The question is which of 14 crystals that contain silicon has an elastic constant C11 of 150.9 GPa, within 10.0 GPa. The elastic constant C11 is calculated for one candidate at a time with MACE-MPA-0 in MACE 0.3.16.

The table below lists the volume per atom for each candidate, taken from earlier calculations.

```
candidate            volume per atom (Å³)
Si2Ge (I-4m2)                        21.3
Ni2Pd5Si2Ge2 (P3m1)                  15.1
Mn2Si5 (P4/mmm)                      13.6
V6AuSi (Pm-3)                        13.7
ZrHfSi2S8 (I-4m2)                    21.4
Si3Sn13 (P3m1)                       32.5
MgScPtSi (P6_3mc)                    17.5
Zn4SiSnO8 (I-4)                      12.9
Nb3Cr3Si2 (R32)                      14.2
Si3SnO8 (P-4)                        17.0
SiGe3 (P-6m2)                        22.7
NbSi4C5 (R3m)                        11.4
Si3SnC4 (P-43m)                      11.8
Si4SnC5 (P3m1)                       11.6
```

For crystals that contain silicon, earlier results show that the elastic constant C11 is mostly lower where the volume per atom is larger, so the search follows that trend. The first candidate is SiGe3, and its elastic constant C11 comes out at 140.8 GPa. As the result lies below the target, the search continues with ZrHfSi2S8, where the volume per atom is smaller at 21.4 Å³, and obtains 104.2 GPa. The result for ZrHfSi2S8 moved away from the target, against the rule of thumb, so the volume per atom is evidently not all that matters. The search continues regardless. Being too low, this calls for a candidate with a volume per atom that is smaller. MgScPtSi, at 17.5 Å³, gives 214.5 GPa. Following a linear estimate based on the last two results, a volume per atom near 19.7 Å³ should hit the target. Among the candidates left, Si2Ge (21.3 Å³) is nearest and gives 147.5 GPa. This crystal fits the requirement, so no further candidates need to be checked.